Searching over biaxial strain in the (001) plane for a target volume per atom in LaAlO3 (cubic perovskite)

Here we search for one setting. What biaxial strain in the (001) plane brings the volume per atom of LaAlO3 (cubic perovskite) to 10.637 Å³? We accept any result within 0.020 Å³. The runs use VASP 6.6.1 with PBEsol. We can only run the calculation at a fixed set of settings. These are -1.5, -0.75, 0, +0.75 and +1.5 %.

The first run is at 0 %. It gives 10.726 Å³. Physics tells us that stretching a crystal usually gives it more volume. The value is too high, so we step to -0.75 %. The result is 10.624 Å³. That is within the tolerance, so the search ends. We can go one step further on paper. Interpolating between runs, 10.637 Å³ exactly would come at about -0.654 %.